**Screening films that contain aluminium by their electron affinity**

This search asks which of 14 films that contain aluminium reaches an electron affinity of 4.139 eV, within 0.060 eV. We use r2SCAN in GPAW 26.7.0 and calculate one candidate at a time. The following table gives, for each candidate, the band gap found in earlier calculations.

```
candidate         crystal structure    film  band gap (eV)
AlGaS3(001)                    C2/m  13.5 Å          1.795
Al2GaSbAs2(100)               I-4m2   6.3 Å          0.269
Ga3AlAs4(11-20)                P3m1   8.0 Å          1.780
AlN(10-10)                 P6_3/mmc  17.2 Å          2.341
AlIn2P3(010)                     Cc  10.5 Å          1.857
Al2In3As3P2(010)                 Cm   8.3 Å          1.639
AlIn2Sb2As(010)                Imm2  19.8 Å          0.692
AlGa2Sb3(11-20)                P3m1   6.6 Å          0.276
Al2InBi2As(010)                  Cm   8.9 Å          0.980
AlIn2As2P(010)                 Imm2   6.2 Å          0.839
Al2B3As5(100)                    C2  16.5 Å          1.103
Al2BAsP2(100)                 I-4m2   3.6 Å          1.899
GaAlAs2(11-20)                  R3m   8.0 Å          1.428
Al2InSbAs2(100)                Imm2   8.4 Å          1.169
```

To choose among the candidates, we relied on a trend seen in earlier results for films that contain aluminium: a larger band gap mostly goes with a smaller electron affinity.

We begin the search with Al2GaSbAs2(100) and obtain an electron affinity of 4.870 eV. That is too high. The next candidate should have a larger band gap, so we choose Al2InBi2As(010), with 0.980 eV, and obtain 3.716 eV. A straight line through the last two results puts the target at a band gap of about 0.719 eV. Of the candidates left, AlIn2Sb2As(010) comes nearest, with 0.692 eV, and it gives 4.104 eV. So this is the crystal that was sought, and the search ends at this point.